### Target shortest interatomic distance for SnTe (rock salt): a scan over biaxial strain in the plane normal to [111]

The target is a shortest interatomic distance of 3.215 Å for SnTe (rock salt), with a tolerance of 0.001 Å. The setting varied is the biaxial strain in the plane normal to [111]. Each run uses PBE in the unnamed code. Only the settings 0, +0.83, +1.25, +1.67 and +2.5 % were available for the runs.

The starting point is 0 %. It gives 3.205 Å.

The value obtained so far is too low. Since stretching a crystal usually moves its atoms apart, the search moves to +0.83 %. This run gives 3.214 Å. The result falls within the tolerance. In total, the search took two runs.